The aim was to find the biaxial strain in the (0001) plane for which the in-plane stress of Si2Ge7Sn (R3m) equals −2.856 GPa to within 0.300 GPa. To this end, PBE calculations were run with VASP 6.6.1. No runs can be carried out except at -2, -1, +1 and +2 %.

The search was started at +2 %. The result was 2.619 GPa. A value that is too high has been obtained up to this point. Since more stretching needs more tensile stress, the setting +1 % is selected next, and the result is 1.355 GPa. A linear estimate from the two most recent runs gives about −2.3 %. Since −2 % is the nearest available setting, it was used. The result was −2.984 GPa. This lies within the tolerance, and the search is ended.